A search of crystals of space group I4/mmm that contain nitrogen for a given band gap

Out of 9 crystals of space group I4/mmm that contain nitrogen, I looked for one with a band gap of 1.01 eV, within 0.03 eV. Each candidate was calculated in turn using PBE in GPAW. The geometries come from an earlier relaxation with PBEsol.

The following table lists the known mean atomic mass of each candidate.

\begin{tabular}{lr}
\hline
candidate & mean atomic mass (u) \\
\hline
Sc2InN3 & 41.13 \\
Hf2TiN2O & 74.81 \\
HfTi2CN2 & 52.37 \\
Sc2AlN3 & 26.49 \\
Li2SiN2 & 14.00 \\
Hf2TiCN2 & 74.15 \\
YSc2InN4 & 43.71 \\
Sc2GaN3 & 33.61 \\
Ti2NbN3 & 38.44 \\
\hline
\end{tabular}

For crystals of space group I4/mmm that contain nitrogen, earlier results suggest that a higher mean atomic mass usually goes with a smaller band gap. This trend helped to decide which candidate to try next.

I began with Sc2GaN3, which gives 0.43 eV.

Since the result is too low, I moved to Li2SiN2, whose mean atomic mass is lower at 14.00 u, and this gives 1.03 eV.

Since this is within the tolerance, the search ended here with the crystal that was being looked for, having needed two runs.